**Identifying a crystal with the target defect formation energy among point defects in crystals that contain zirconium**

Candidates from 14 point defects in crystals that contain zirconium are calculated one by one with MACE-MPA-0 in MACE 0.3.16 until one has a defect formation energy of 4.44 eV within 0.30 eV.

Previously calculated outward shifts of the neighbours of the candidates are given in the table below.

| candidate | crystal structure | defect | mean outward shift of neighbours (Å) |
|---|---|---|---|
| ZrCoBi | half-Heusler | Bi-on-Co antisite, cell of 24 atoms | 0.259 |
| ZrTaC2 | R-3m | C vacancy, cell of 27 atoms | 0.083 |
| ZrHfO4 | Cmmm | Hf vacancy, cell of 23 atoms | 0.364 |
| ZrNbO4 | P-4m2 | O vacancy (next to 2 Nb), cell of 23 atoms | -0.360 |
| ZrTiSi4 | Amm2 | Zr-on-Ti antisite, cell of 30 atoms | 0.054 |
| Zr2HfTiO8 | Cmm2 | O vacancy (site 2 of 4), cell of 23 atoms | 0.173 |
| ZrTiAl2Sb2 | F222 | Ti-on-Sb antisite, cell of 36 atoms | -0.064 |
| ZrHfC2 | R-3m | Zr vacancy, cell of 27 atoms | 0.111 |
| ZrHf3O8 | Pmm2 | O vacancy (site 1 of 6), cell of 47 atoms | 0.230 |
| Zr2Hf2C3N | R-3m | Hf vacancy, cell of 31 atoms | 0.119 |
| Zr3CN2 | I4/mmm | N vacancy, cell of 29 atoms | 0.066 |
| ZrNi2 | cubic Laves | Ni-on-Zr antisite, cell of 24 atoms | -0.038 |
| Zr3Hg | Pm-3n | Zr-on-Hg antisite, cell of 32 atoms | 0.007 |
| ZrHf3 | Pmm2 | Hf-on-Zr antisite, cell of 32 atoms | -0.014 |

Among point defects in crystals that contain zirconium, a larger outward shift of the neighbours has mostly gone with a higher defect formation energy in earlier results. The choice is guided by this. For the first candidate, the C vacancy in ZrTaC2, the defect formation energy is 1.06 eV. Being too low, the result calls for a larger outward shift of the neighbours. The O vacancy in ZrHf3O8, with 0.230 Å, gives 4.25 eV. This is the crystal sought, and the search ends.